# Tuning the strain normal to the plane of TaNb3P4 (C2) by biaxial strain in the (010) plane

Calculations with PET-OMAD-S in UPET were used to determine at which biaxial strain in the (010) plane the strain normal to the plane of TaNb3P4 (C2) came to 3.551 %, within 0.300 %. Only the settings -3, -1.5, +1.5 and +3 % were available for the runs.

At -1.5 %, the first run gave 1.655 %. At this stage the result was too low. It is known that a crystal that is stretched in a plane usually gets thinner across it, so the search moved to -3 %. There the value was 3.466 %. Since this fell within the tolerance, the search stopped after two runs.